Which of 14 crystals that contain rhodium comes to a density of states near the Fermi level of 0.29 states/eV per atom, give or take 0.02 states/eV per atom? To find out, r2SCAN calculations in GPAW 26.7.0 are run for one candidate at a time. Atomic positions and cells were taken from a prior relaxation with PBEsol. The candidates are listed below together with their known mean atomic mass.

<table>
<tr><th>candidate</th><th>structure</th><th>mean atomic mass (u)</th></tr>
<tr><td>Al3Rh</td><td>Cu3Au type</td><td>46</td></tr>
<tr><td>Al3NiCuRh</td><td>P4mm</td><td>51</td></tr>
<tr><td>Al2RhRu</td><td>Heusler</td><td>64</td></tr>
<tr><td>Al2CuRh</td><td>P2/m</td><td>55</td></tr>
<tr><td>RhB</td><td>NiAs type</td><td>57</td></tr>
<tr><td>Co3Rh</td><td>P-6m2</td><td>70</td></tr>
<tr><td>RhO2</td><td>rutile</td><td>45</td></tr>
<tr><td>HfRh3</td><td>Cu3Au type</td><td>122</td></tr>
<tr><td>AlNiCuRh</td><td>Pmm2</td><td>63</td></tr>
<tr><td>TiRh3</td><td>Cu3Au type</td><td>89</td></tr>
<tr><td>Rh3W</td><td>P6_3/mmc</td><td>123</td></tr>
<tr><td>LaRh2Ge2</td><td>I4/mmm</td><td>98</td></tr>
<tr><td>GaRh3Ge2</td><td>P6/mmm</td><td>87</td></tr>
<tr><td>RhRu</td><td>R-3m</td><td>102</td></tr>
</table>

For crystals that contain rhodium, earlier calculations indicate that where the mean atomic mass is higher, the density of states near the Fermi level is mostly higher as well. This trend steers the search.

The search opens with GaRh3Ge2, for which the result is 0.38 states/eV per atom. As the result is too high, the search moves to a lower mean atomic mass and takes Co3Rh (70 u), which comes out at 0.76 states/eV per atom. Contrary to the rule of thumb, Co3Rh took the result further from the target, which shows that the mean atomic mass does not decide the matter alone. The search goes on. To bring the result down, a crystal with a lower mean atomic mass is needed, and Al3Rh, with a mean atomic mass of 46 u, gives 0.28 states/eV per atom. The value is close enough to the target of 0.29 states/eV per atom, so the search ends with this crystal.